### Tuning the minimum direct gap of K2TaNbO6 (R3m) by biaxial strain in the (0001) plane

The minimum direct gap of K2TaNbO6 (R3m) should come to 2.500 eV, within 0.010 eV. The biaxial strain in the (0001) plane that achieves this is sought with PBE in VASP. Runs are possible only at 0, +0.75, +1.5 and +2.25 %.

At 0 %, the first result is 2.277 eV.

Already at an end of the range, the first run gave a value that is too low. That leaves settings on one side only. Next is +0.75 %, which gives 2.346 eV.

A straight line through the last two runs reaches the target near +2.42 %. The nearest available setting is +2.25 %, which gives 2.494 eV.

That is within the tolerance of the target, so the search ends.